# Worked example: the biaxial strain in the (010) plane at which GaInS3 (Cmc2_1) reaches a given mean nearest-neighbour distance

The task is to find the biaxial strain in the (010) plane at which GaInS3 (Cmc2_1) has a mean nearest-neighbour distance of 2.3478 Å, within 0.0010 Å. Each trial is a PET-OMat-S+D3(BJ) calculation in UPET. The calculations can be carried out only at the following settings: -1.5, -0.75, 0, +0.75 and +1.5 %.

A first calculation at 0 % yields 2.3412 Å. It is known that stretching a crystal usually moves its atoms apart. With the present result too low, that points us towards +1.5 %, and the calculation there gives 2.3536 Å.

A straight line through the last two runs reaches the target at about +0.80 %. The nearest available setting is +0.75 %, which gives 2.3474 Å. This meets the target of 2.3478 Å within the tolerance, and the search ends after three runs.